**Finding the biaxial strain in the (110) plane that gives SrCu2O2 (I4_1/amd) a chosen mean nearest-neighbour distance**

For SrCu2O2 (I4_1/amd), I searched for the biaxial strain in the (110) plane that gives a mean nearest-neighbour distance of 1.960 Å within 0.002 Å, using calculations with PBE+D4 in CP2K. My calculations are limited to the settings -2, -1, 0, +1 and +2 %.

I began with a run at 0 %, which gave 1.978 Å.

The value so far was too high. Since stretching a crystal usually moves its atoms apart, I moved to -1 %, which gave 1.968 Å.

I drew a straight line through my last two results, which crosses the target near -1.8 %. The nearest setting available was -2 %, giving 1.959 Å.

Because this result is within the tolerance of the target, I did not need any further runs.